The search covers 8 crystals of the CsCl type that contain tungsten, with a target lattice parameter a of 3.21 Å and a tolerance of 0.01 Å. Calculations are made with PET-OMat-S in UPET, one candidate at a time.

The mean atomic mass, already known for each candidate, is listed below.

```
candidate  mean atomic mass (u)
ReW                         185
VW                          117
MnW                         119
WMo                         140
CoW                         121
NbW                         138
TaW                         182
AgW                         146
```

The choice is guided by a trend seen in earlier results for crystals of the CsCl type that contain tungsten: the mean atomic mass and the lattice parameter a mostly rise together.

1. TaW is calculated first, giving 3.24 Å.
2. Too high. A lower mean atomic mass is chosen next, that of AgW (146 u), which yields 3.21 Å.

With two runs made in total, this crystal is identified as the one sought.